Using HSE03 in the unnamed plane-wave code, we look for a crystal with a band gap of 1.645 eV, within 0.050 eV, among 12 crystals that contain indium. The candidates are calculated one by one. The structures used here come from an earlier relaxation with PBE. Before starting, here is the mean atomic mass of every candidate:

```
candidate    structure  mean atomic mass (u)
ScAlIn2N4        P-42m                  44.7
InCu7O4           C2/m                  52.0
Sc3AlInN5          R3m                  34.7
LaInCu2O4         C2/m                  55.6
Al7Ga2InP10         Pm                  37.6
Li7InO4           C2/m                  18.9
Sc2AlInO6           R3                  32.8
In2CdSe4           I-4                  94.0
In2S3              R-3                  65.2
AlInP2             R3m                  50.9
GaInN2           I-42d                  53.1
Ga2In3As3N2         Cm                  73.7
```

For crystals that contain indium, a higher mean atomic mass mostly goes with a smaller band gap, according to earlier results. This helps us decide which candidate to try. Our first run is for Sc2AlInO6, which gives 4.968 eV. That is too high, so the next candidate should have a higher mean atomic mass: In2CdSe4, with 94.0 u. It gives 1.613 eV. The calculation for In2CdSe4 gives 1.613 eV, which meets the target. We needed two runs.